The aim is to identify which of 9 crystals that contain arsenic has an effective electron mass of 0.08 mₑ, within 0.02 mₑ. The effective electron mass is calculated for one candidate at a time with PBE in the unnamed code. For each candidate, the band gap has been obtained in earlier calculations. These values are listed here.

| candidate | structure | band gap (eV) |
|---|---|---|
| Ga6SbAs2P3 | C2 | 0.502 |
| Li2TaAsO6 | R-3 | 2.653 |
| Al4SbAs2P | P-42m | 0.648 |
| GaInAsP | I2_12_12_1 | 0.301 |
| Sr3BAsO3 | P6_3/mmc | 1.909 |
| CaLiAs | P-62m | 1.261 |
| AsF3 | Fm-3m | 2.256 |
| Al5As3P2 | R3m | 1.364 |
| TaAg2AsO6 | R-3 | 1.339 |

Among crystals that contain arsenic, a larger band gap has mostly been found together with a larger effective electron mass in earlier results, and the search is guided accordingly.

The search begins with Al4SbAs2P, giving 0.17 mₑ. To bring the value down, the search moved to a smaller band gap: GaInAsP, with 0.301 eV, gave 0.02 mₑ. A straight line through the last two results put the target at a band gap of about 0.440 eV. Of the remaining candidates, Ga6SbAs2P3 came nearest (0.502 eV) and gave 0.04 mₑ. After three runs, the search was concluded. According to the guiding rule and the values computed so far, a suitable crystal would be expected to have a band gap in the range from 0.502 eV to 0.648 eV. None of the remaining candidates lies in this range. Of the crystals examined, Ga6SbAs2P3 came closest, with 0.04 mₑ.